Our task concerns V4CN3 (Pm-3m). We look for the strain along [001] under uniaxial stress at which its density is 6.42 g/cm³, within 0.01 g/cm³. The calculations use PBEsol and run in VASP. Only the following settings can be chosen for a run: -3.6, -2.4, -1.2 and 0 %.

The first run is at 0 %. It gives 6.28 g/cm³. The current value is too low. Here the physics helps, since stretching a crystal usually lowers its density. The next setting is therefore -1.2 %. It gives 6.33 g/cm³. A straight line through the two latest points crosses the target at roughly -3.4 %. So we go to -3.6 %, the nearest setting. This gives 6.42 g/cm³. This is within the tolerance. So the search stops here.